We want the biaxial strain in the (10-10) plane that brings the strain normal to the plane of Ru (hcp) to −1.78 %, with a tolerance of 0.20 %. To find it, we run calculations with PBE in CP2K 2026.2 at several settings. Only the settings -3, -1.5, +1.5 and +3 % are open to us, so we work with these.

As a starting point we take +1.5 %, which gives −0.93 %. The value so far is too high. Since a crystal that is stretched in a plane usually gets thinner across it, the next setting should be +3 %. It gives −1.77 %. That is close enough to the target of −1.78 %, and we can stop.